Setting the maximum zone-centre phonon frequency without LO shift of BN (P-6m2) by biaxial strain in the (0001) plane

Sought here is the biaxial strain in the (0001) plane at which BN (P-6m2) attains a maximum zone-centre phonon frequency without LO shift of 1001.7 cm⁻¹, within 10.0 cm⁻¹, as calculated with GFN1-xTB in tblite 0.8.0. Runs are restricted to 0, +1.5, +3 and +4.5 %, and no intermediate settings can be computed.

A first run at +1.5 % results in 1167.7 cm⁻¹. With the value above the target and only one run so far, a second run at 0 % is needed. It yields 1254.7 cm⁻¹.

Drawing a straight line through the last two results puts the target near +4.4 %, so the next run is at +4.5 %. It gives 1008.1 cm⁻¹. The target of 1001.7 cm⁻¹ is met within the tolerance, and no further runs are needed.